Search among crystals that contain silver for a specified maximum zone-centre phonon frequency without LO shift

Among 8 crystals that contain silver, the one with a maximum zone-centre phonon frequency without LO shift of 271.31 cm⁻¹, within 10.00 cm⁻¹, was sought. The maximum zone-centre phonon frequency without LO shift was calculated for one candidate at a time with PBE+D3(BJ) in GPAW 26.7.0.

The candidates are listed below together with their mean nearest-neighbour distance, as determined in earlier calculations.

| candidate | structure | mean nearest-neighbour distance (Å) |
|---|---|---|
| AgSe3 | P4/mmm | 2.6093 |
| AgI | P4/nmm | 2.8929 |
| CdAg | CsCl type | 2.8738 |
| CaAg2H2Cl2 | P4/mmm | 2.3216 |
| GaAgTeSe | P-6m2 | 2.5343 |
| AlAgCl4 | C2/m | 2.3925 |
| ZnAg | CsCl type | 2.7049 |
| NaAgSe | P4/nmm | 2.8193 |

In the search, use was made of the tendency, seen in earlier results for crystals that contain silver, of a larger mean nearest-neighbour distance to go mostly with a lower maximum zone-centre phonon frequency without LO shift.

The search was begun with AgSe3, for which 213.48 cm⁻¹ was obtained.

As the value fell short of the target, GaAgTeSe, whose mean nearest-neighbour distance is smaller at 2.5343 Å, was calculated next and gave 266.30 cm⁻¹.

This crystal was therefore identified as the one sought, after two runs.